Finding the biaxial strain in the (110) plane at which Si (diamond) reaches a given in-plane stress

To find the biaxial strain in the (110) plane that gives Si (diamond) an in-plane stress of 3.14 GPa within 0.30 GPa, I ran PBEsol calculations in SIESTA 5.4.2. The available settings for runs are -1.6, -0.8, +0.8 and +1.6 %, and no others.

The first setting is −1.6 %. The result is −3.29 GPa. The value so far is too low. Since more stretching needs more tensile stress, the next run was +0.8 %, which gave 1.57 GPa.

The linear estimate from the last two runs is about +1.58 %. The closest setting available is +1.6 %, giving 3.12 GPa. This lies within the tolerance of the target, which ends the search.